The task is to find the strain along [001] under uniaxial stress at which the volume per atom of Ga2CdTe4 (I-4) reaches 33.520 Å³, within 0.008 Å³. We answer it with SevenNet-0 calculations in SevenNet. Here the available settings are -1.5, -0.75, 0, +0.75 and +1.5 %, and results exist for no others.

The search opens with a run at 0 %, which gives 33.542 Å³. We know that stretching a crystal usually gives it more volume. With the value so far too high, this tells us to continue with -0.75 %, and that run yields 33.500 Å³. Although 33.520 Å³ falls between the results for the neighbouring settings -0.75 % and 0 %, neither of them comes within the tolerance, so the search ends without a match. Of the two, -0.75 % comes closest with 33.500 Å³, and interpolating linearly between them puts the target near -0.39 %.